## Search over biaxial strain in its plane for a wanted film height of NbWMo2Se3S5 (single layer)

Which biaxial strain in its plane gives NbWMo2Se3S5 (single layer) a film height of 3.443 Å within 0.005 Å? Runs with GFN1-xTB in tblite 0.8.0 answer this. Of all settings, only -2, -1, 0, +1 and +2 % can be used for runs.

At 0 %: 3.465 Å.

Too high, direction unknown from one run. Second run at +1 % gives 3.444 Å. That matches 3.443 Å within tolerance, and the search stops here, after two runs.